The task is to find the biaxial strain in the (001) plane that brings the minimum direct gap of SiGe (zinc blende) to 2.401 eV, within 0.020 eV. Each run uses HSE06 in VASP 6.6.1. A separate method, PBEsol, supplies the relaxed crystal structures used here. Runs are possible at -1, -0.5, 0, +0.5 and +1 % only.

The search begins at 0 %, which yields 2.639 eV. The value is too high, and a single run gives no direction, so the next run uses +0.5 %. It yields 2.521 eV. By a linear estimate from the last two runs, the target lies at about +1.01 %. At the nearest setting, +1 %, the result is 2.404 eV. This meets the target of 2.401 eV within the tolerance, so no further run follows.